## Target lattice parameter c for MgSiN2 (P3m1): a search over share of Si replaced by Sn

The aim is to find the share of Si replaced by Sn at which MgSiN2 (P3m1) has a lattice parameter c of 5.3673 Å, to within 0.0100 Å. I use PBE in the unnamed plane-wave code. Runs are available at 0, 25, 50, 75 and 100 % and at no other settings.

Starting at 100 %, I get 5.5984 Å. My first run used the setting at one end of the range, and its result came out too high. That leaves only settings on one side, so I ran 50 % next, which gives 5.4219 Å. From a straight line through the last two points, the target lies at roughly 35 %. I use 25 % and get 5.3650 Å. This meets the target within the tolerance, which ends the search after three runs.